At what biaxial strain in the (110) plane is the density of KCl (rock salt) 1.94 g/cm³, to within 0.01 g/cm³? We find out with AM05 calculations in VASP. Runs are possible only at -2, -1, 0, +1 and +2 %.

The first run, at −2 %, gives 1.98 g/cm³. The value so far is too high. Since stretching a crystal usually lowers its density, the next run uses −1 %. It gives 1.96 g/cm³. By a straight line through the two latest runs, the target falls at about 0.0 %. The closest setting, 0 %, yields 1.93 g/cm³. With this result inside the tolerance, the search ends. It takes three runs in all.